Among 9 sheets that contain antimony, one with an electron affinity within 0.030 eV of 4.374 eV is sought. Calculations are performed with r2SCAN+rVV10 in VASP for a single candidate at a time. Prior to these calculations, all structures were relaxed with PBE.

Earlier calculations provide the band gap for every candidate, as given in the following table.

| candidate | band gap (eV) |
|---|---|
| Sc3SbTe6 | 0.82 |
| Sb2Te3 | 0.91 |
| ScBiSb2Te4Se2 | 1.10 |
| ScSbTe2Se | 0.67 |
| BiSbTe2Se | 0.90 |
| Sb2S3 | 0.89 |
| BiSb3Se6 | 0.80 |
| BiSb3Te6 | 0.93 |
| ScSb3Te6 | 0.89 |

Earlier results for sheets that contain antimony show that those with a larger band gap mostly have a smaller electron affinity. This guides the choice of candidates. Starting with Sb2S3, one obtains an electron affinity of 5.167 eV. As the result exceeds the target, the next candidate should have a larger band gap. ScBiSb2Te4Se2, at 1.10 eV, is chosen and yields 4.349 eV. The search among the crystals is therefore complete, with this crystal meeting the target of 4.374 eV.